A set formation energy sought among crystals that contain tantalum

Goal: among 10 crystals that contain tantalum, a crystal with a formation energy of -0.759 eV/atom (within 0.100 eV/atom). Each candidate was run singly with LDA in GPAW. Before the runs, the mean atomic mass of all candidates was available, as follows.

| candidate | structure | mean atomic mass (u) |
|---|---|---|
| HfTa2NbSi4 | Pmm2 | 93.20 |
| Ta2NbC3 | P-3m1 | 81.81 |
| Ta6AlSiB4 | C2/m | 98.67 |
| TaSnS4 | P-6m2 | 71.32 |
| Sr2TaBiO6 | I4/m | 66.12 |
| TaW2 | I4/mmm | 182.88 |
| TaNbW2S8 | Cmmm | 74.83 |
| LaTaO4 | P-4m2 | 63.98 |
| TaAg3Sb2O9 | P-3m1 | 59.47 |
| Ba2TaGaO6 | Fm-3m | 62.13 |

The next candidate was chosen using earlier results for crystals that contain tantalum, in which a higher mean atomic mass mostly came with a higher formation energy.

The search began with HfTa2NbSi4. Result: -0.381 eV/atom. Above target, so the search went to TaNbW2S8, whose mean atomic mass of 74.83 u is lower. Result: -0.873 eV/atom. Linear estimate from the last two results: target at a mean atomic mass of about 79.09 u. Closest remaining candidate was Ta2NbC3 (81.81 u). Result: -0.687 eV/atom. That matched the target of -0.759 eV/atom within the tolerance, and the search among crystals stopped here.